Question: which of 10 films that contain aluminium reaches an ionisation energy of 7.188 eV, within 0.090 eV? Candidates are taken one by one and calculated with r2SCAN in VASP. All structures used here come from an earlier relaxation with PBE.

Here are the band gaps of all candidates, taken from earlier calculations.

```
candidate,crystal structure,film,band gap (eV)
Li3Al2GaO6(10-10),P31m,9.3 Å,2.577
AlGa2In3N6(10-10),P31m,5.1 Å,0.860
LiAlO2(11-20),R-3m,4.2 Å,3.105
GaAlP2(11-20),R3m,7.8 Å,1.653
Sc3Al2InN6(11-20),–,"9 Å, In at the surface",0.675
AlIn2SbAs2(11-20),P3m1,8.7 Å,1.271
YAl2N3(10-10),P-3m1,13.4 Å,0.554
AlGaO3(100),–,"12 Å, Al at the surface",3.626
YAl2InN4(11-20),P3m1,8.5 Å,1.647
AlInP2(11-20),R3m,10.1 Å,1.419
```

Among films that contain aluminium, a larger band gap has mostly gone with a higher ionisation energy in earlier results. The search uses this to pick candidates.

Candidate 1 is AlIn2SbAs2(11-20). The calculation gives 5.160 eV.

The value falls short, so the next choice is LiAlO2(11-20), with a larger band gap of 3.105 eV. It comes out at 5.534 eV.

That is below the target, so the next candidate has a larger band gap: AlGaO3(100), at 3.626 eV. It gives 7.168 eV.

Since this lies within the tolerance, the search ends with this crystal.